Selecting one of the cadmium-doped crystals by its change in volume per atom

Which of 13 cadmium-doped crystals has a change in volume per atom of 5.135 %, within 0.200 %? To answer this, I calculated the change in volume per atom of one candidate after another with PBEsol in the unnamed code. The distance to the site's neighbours of each candidate is known from earlier calculations and is listed below.

```
candidate	crystal structure	defect	mean distance to neighbours (Å)
YAlO3	Pnma	Cd-doped, cell of 40 atoms	2.138
ZnO	zinc blende	Cd-doped, cell of 32 atoms	2.163
BaCu2O2	I4_1/amd	Cd-doped, cell of 30 atoms	2.256
ScGaIn2O6	R3	Cd-doped, cell of 40 atoms	2.216
AlGa2InO6	R3	Cd-doped, cell of 40 atoms	2.190
Ti2Al2NiCu2Ir	P-4m2	Cd-doped, cell of 32 atoms	2.660
AlIn2BN4	I-4	Cd-doped, cell of 40 atoms	2.248
Si3N4	P31c	Cd-doped, cell of 28 atoms	2.079
ZnAlGaSe4	I-4	Cd-doped, cell of 35 atoms	2.608
AlPt3	Cu3Au type	Cd-doped, cell of 32 atoms	2.801
ZnGeP2	I-42d	Cd-doped, cell of 40 atoms	2.492
KNaLi6Pb2O8	P1	Cd-doped, cell of 36 atoms	2.163
Sc2InN3	P-3m1	Cd-doped, cell of 48 atoms	2.372
```

For cadmium-doped crystals, earlier calculations show that the change in volume per atom mostly falls as the distance to the site's neighbours rises: a larger distance to the site's neighbours usually comes with a smaller change in volume per atom. This guided my choice.

The change in volume per atom of Cd-doped Ti2Al2NiCu2Ir, the first candidate, is 2.037 %. To raise the result, I turned to Cd-doped ScGaIn2O6, which has a smaller distance to the site's neighbours of 2.216 Å. Its result is 2.410 %. Because this is too low, I picked Cd-doped Si3N4 next, with a smaller distance to the site's neighbours (2.079 Å). The calculation yields 5.008 %. This crystal is therefore the one I was looking for.